Calculations with PBE in SIESTA are used to determine the biaxial strain in the (001) plane at which TiO2 (I4_1/amd) has a volume per atom of 11.73 Å³, to within 0.01 Å³. It should be kept in mind that the calculations were restricted to -1, 0, +1 and +2 %.

At +1 %, the initial run returns 11.78 Å³.

The current value is too high, and the physics offers a clear guide here: stretching a crystal usually gives it more volume. Following this, the search turns to −1 %, where the value is 11.67 Å³.

A linear estimate from the last two results places the target near +0.1 %. We therefore run at 0 %, the closest available setting, and obtain 11.73 Å³.

That result is close enough to the target, so no further runs are needed. In total the search took three runs.